The aim of this search is the strain along [110] under uniaxial stress that brings the density of La2AsN (P4/mmm) to 6.119 g/cm³ within 0.007 g/cm³. All runs use r2SCAN in VASP 6.6.1. For this question I am limited to the settings -1.2, 0, +1.2 and +2.4 %, and I cannot place runs between them.

My first calculation was at 0 %. The result is 6.168 g/cm³.

The value so far was too high. Since stretching a crystal usually lowers its density, I moved to +2.4 %, on the side this points to, and obtained 6.073 g/cm³.

A straight line through the last two runs reaches the target at about +1.2 %. The nearest available setting is +1.2 %, which gives 6.121 g/cm³.

The run at +1.2 % gives 6.121 g/cm³, which meets the target. I needed three runs.